**The volume per atom of crystals of three elements and the search for a set value**

The search covers 11 crystals of three elements. Target: a volume per atom of 11.497 Å³, within 0.600 Å³. Each run is one SevenNet-l3i5 calculation in SevenNet 0.13.0 for one candidate.

The mean atomic mass is already known for each candidate. The table lists it.

| candidate | mean atomic mass (u) |
|---|---|
| CoNi3Si8 (I4/mmm) | 38.3 |
| CeAgSn (P6_3mc) | 122.2 |
| FeCo6Pt (P4/mmm) | 75.6 |
| AlGa3Sb4 (P-43m) | 90.4 |
| InNi4Si (P-6m2) | 62.9 |
| CaRh2O4 (spinel) | 44.3 |
| In4Ni7Au (P2/m) | 88.9 |
| Fe3NiB4 (Imm2) | 33.7 |
| CrCo2Si (Heusler) | 49.5 |
| Sr2SiO4 (I4/mmm) | 38.2 |
| Ti7NbN8 (C2/m) | 33.8 |

Earlier results for crystals of three elements show that a higher mean atomic mass mostly goes with a larger volume per atom. This guides the choice. For InNi4Si, the first candidate, the volume per atom is 12.312 Å³. Too high. We move to a lower mean atomic mass and pick CrCo2Si, whose mean atomic mass is 49.5 u. This gives 11.183 Å³. This crystal meets the target of 11.497 Å³. The search ends after two runs.